Here there are 10 crystals that contain aluminium, and the goal is the one whose Debye temperature comes to 333.6 K, within 10.0 K. Each candidate is calculated separately with PET-OMat-S, using UPET. To start with, this is the mean nearest-neighbour distance of each candidate from earlier calculations:

| candidate | mean nearest-neighbour distance (Å) |
|---|---|
| Al6CuPt3Ir2 (Cmmm) | 2.645 |
| Ti5Al10Rh (P4mm) | 2.752 |
| VAlCoCu (P4mm) | 2.495 |
| AlB3P4 (Amm2) | 2.030 |
| BeAl2SiP4 (I-42m) | 2.263 |
| Al2GaAs3 (P-3m1) | 2.661 |
| AlIn3Au2 (Cmmm) | 2.743 |
| Al5Ni2 (C2/m) | 2.505 |
| ZrTaAlC (P6_3mc) | 2.387 |
| TiAlCoMo (F-43m) | 2.650 |

For crystals that contain aluminium, earlier results show that the mean nearest-neighbour distance and the Debye temperature mostly move in opposite directions, with a larger mean nearest-neighbour distance going along with a lower Debye temperature, and that guides the search. Our first pick is BeAl2SiP4. It comes out at 606.4 K. The result is too high, so a crystal with a larger mean nearest-neighbour distance comes next: Al6CuPt3Ir2, with a mean nearest-neighbour distance of 2.645 Å. It gives 312.6 K. Since that is too low, Al5Ni2, with a smaller mean nearest-neighbour distance of 2.505 Å, is next. Result: 432.1 K. We were aiming for 333.6 K, and combining everything computed so far with the rule we searched by, the wanted crystal should have a mean nearest-neighbour distance between 2.505 Å and 2.645 Å. The trouble is that no untried candidate lies in that range. Across three runs, the closest value was 312.6 K, for Al6CuPt3Ir2.